Among 8 crystals of three elements, the aim is to find one with a density of states near the Fermi level of 0.539 states/eV per atom, within 0.020 states/eV per atom. The density of states near the Fermi level is calculated with WC+SOC in FLEUR MaX-R8.1, one candidate at a time. The atomic positions and cell shapes had been optimised with r2SCAN in advance.

The mean atomic mass of each candidate needs no new calculation. It is given in the table below.

```json
[
  {"candidate": "MgAg2Pb (P6_3/mmc)", "mean atomic mass (u)": 111.8},
  {"candidate": "MgCuSb (P6_3/mmc)", "mean atomic mass (u)": 69.9},
  {"candidate": "PdRhO2 (R-3m)", "mean atomic mass (u)": 60.3},
  {"candidate": "TiTa2Ru3 (P4/mmm)", "mean atomic mass (u)": 118.8},
  {"candidate": "La3InN (Pm-3m)", "mean atomic mass (u)": 109.1},
  {"candidate": "TiAl2Ru3 (P4/mmm)", "mean atomic mass (u)": 67.5},
  {"candidate": "PdIrO2 (R-3m)", "mean atomic mass (u)": 82.7},
  {"candidate": "CaCuSb (P6_3/mmc)", "mean atomic mass (u)": 75.1}
]
```

The choice among candidates rests on a trend seen earlier for crystals of three elements. There, a higher density of states near the Fermi level mostly accompanies a higher mean atomic mass.

First, CaCuSb is examined. Its density of states near the Fermi level is 0.194 states/eV per atom. Too low a value calls for a higher mean atomic mass. The candidate La3InN, with 109.1 u, is calculated next and gives 0.540 states/eV per atom. This crystal is therefore the one sought, and the search ends.